# Volume per atom of WMo2Si6 (C222) as a function of biaxial strain in the (010) plane

For WMo2Si6 (C222), which biaxial strain in the (010) plane gives a volume per atom of 14.186 Å³, within 0.030 Å³? Each run is a PET-OMat-S calculation in UPET 0.3.1. Only the following settings are available: 0, +1, +2 and +3 %.

First run: +1 %, giving 13.753 Å³. Because stretching a crystal usually gives it more volume and the current value is too low, the next setting to try is +3 %. This yields 14.171 Å³. The tolerance is met. The search stops here.